We wanted to find the pressure at which W5Mo3 (P2) had a lattice parameter a of 2.695 Å, give or take 0.002 Å. For that we ran EAM in LAMMPS. Only the settings 0, 4, 8, 12 and 16 GPa are admissible for the calculations.

Our first try was at 4 GPa, which came out at 2.727 Å. At this point the value was too high. We knew that pressure usually shortens the lattice parameters, so we moved to 8 GPa, which gave 2.716 Å. Going by a straight line through the two latest results, the target sat at roughly 15.6 GPa. The closest setting on offer was 16 GPa, which came out at 2.694 Å. That was within the tolerance, so we stopped there.